The task is to find, among 9 crystals that contain indium, a crystal with a band gap of 0.204 eV within 0.050 eV. We calculate one candidate after another with PBE, using CP2K. For the geometry, we rely on a prior relaxation with PBEsol. Before the search, we collect the known mean atomic mass of every candidate in a table.

| candidate | structure | mean atomic mass (u) |
|---|---|---|
| Y3ScGa4In4N12 | P3m1 | 50.7 |
| AlInAs2 | P3m1 | 72.9 |
| In2AsP | I-42d | 83.9 |
| K2LiInCl6 | P4/mmm | 41.3 |
| Al2InB3N6 | Cm | 23.8 |
| VInO3 | Pnma | 42.8 |
| Al7InSb2As2P4 | Cm | 51.3 |
| In2Cd4AgIr | R3m | 122.4 |
| Hf4In2CN | P-3m1 | 121.2 |

To choose the next candidate, I rely on earlier results for crystals that contain indium: those with a higher mean atomic mass mostly have a smaller band gap.

We begin the search with Hf4In2CN. Its band gap comes out as 0.000 eV. The value falls short of the target. We therefore try In2AsP, which has a lower mean atomic mass of 83.9 u, and obtain 0.170 eV. That is close enough to 0.204 eV, and the search ends with this crystal.